I want to find the biaxial strain in the (0001) plane at which LuPtSn (P-62m) has a density of 12.97 g/cm³, within 0.01 g/cm³. For this I use PET-MAD-S 1.6 in UPET 0.3.1. The runs I have available cover 0, +1, +2 and +3 % and nothing in between.

To start, I take 0 % and get 13.06 g/cm³. So far the result is too high, and I know that stretching a crystal usually lowers its density. That points me to +2 %. It gives 12.89 g/cm³. A straight line through the last two runs reaches the target at about +1.1 %. The nearest setting available is +1 %, which gives 12.97 g/cm³. That is within the tolerance, so I stop here.